Which of the crystals that contain nitrogen has the wanted Young's modulus?

This example searches among 13 crystals that contain nitrogen. The goal is a Young's modulus of 859 GPa, within 20 GPa. Each run calculates one candidate with vdW-DF-C09 in SIESTA.

Start with what is known. Earlier calculations give the following volumes per atom for the candidates.

```
candidate     structure  volume per atom (Å³)
MgGeN2             R-3m                  9.75
Ni2CN            P4/mmm                  8.29
MgSnN2             P3m1                 14.49
Al2PN               R3m                 15.29
ZnSiN2              R3m                 10.56
Ca4ZnCdN4          Cmmm                 16.20
ZrNF       half-Heusler                 11.54
BN             wurtzite                  5.97
In2PN             P-4m2                 20.58
LiZnN      half-Heusler                  9.66
B2PN              P-6m2                 11.79
AlN               P-6m2                 11.33
Ti3NbN4           Pm-3m                  9.73
```

Earlier results for crystals that contain nitrogen show that those with a larger volume per atom mostly have a lower Young's modulus. We use this to choose the next candidate.

1. For B2PN, the first candidate, we get 139 GPa.
2. We are too low. A crystal with a smaller volume per atom should help. BN has 5.97 Å³ and gives 861 GPa.

This matches the target of 859 GPa, so this crystal is the answer.